The objective was a volume per atom of 16.86 Å³, within 0.20 Å³, from one of 8 crystals that contain silicon. Candidates were calculated one after another in LAMMPS with Tersoff. For all candidates, the mean atomic mass was available beforehand, as listed below.

\begin{tabular}{lr}
\hline
candidate & mean atomic mass (u) \\
\hline
SiO2 (C222\_1) & 20 \\
Si3Ge (Pmc2\_1) & 39 \\
Si13Ge3 (Pm) & 36 \\
SiGe11 (Cm) & 69 \\
Si5Ge (I-4m2) & 36 \\
Si5Ge3 (P1) & 45 \\
Si15Ge (Amm2) & 31 \\
Si3Ge (Imm2) & 39 \\
\hline
\end{tabular}

Earlier results for crystals that contain silicon showed that those with a higher mean atomic mass mostly had a larger volume per atom. This trend was used to choose the next candidate.

The first candidate was Si5Ge, with a volume per atom of 20.44 Å³. With the result too high, the search moved to a lower mean atomic mass: SiO2 (C222_1) (20 u), which gave 15.70 Å³. To bring the value up, a higher mean atomic mass was needed. Si15Ge, at 31 u, was calculated and returned 20.18 Å³. Result: no crystal found. The rule used for the search, together with the results obtained, indicated a mean atomic mass between 20 u and 31 u. None of the candidates not yet tried lay within those limits. The closest was SiO2 (C222_1), at 15.70 Å³. In total, three runs were made.